At which pressure does the density of NaI (rock salt) reach 4.179 g/cm³, within 0.020 g/cm³? This was determined with PET-OMAD-S calculations in UPET 0.3.1. At 0, 0.5, 1, 1.5 and 2 GPa, and at no other setting, runs could be performed.

At 0 GPa, the initial value is 3.783 g/cm³. It is known that pressure raises the density. With the current value too low, 0.5 GPa is chosen next and yields 3.897 g/cm³. The last step went in the right direction but not far enough, so the next run is at 1 GPa, which gives 3.998 g/cm³. A linear estimate from the last two points puts the target near 1.90 GPa, so the next run is at 2 GPa, the closest available setting. It yields 4.176 g/cm³. This lies within the tolerance, so the search ends here.

Below, the complete set of runs described in this section is given in the sequence in which they were made.

```
pressure (GPa)  density (g/cm³)
0                         3.783
0.5                       3.897
1                         3.998
2                         4.176
```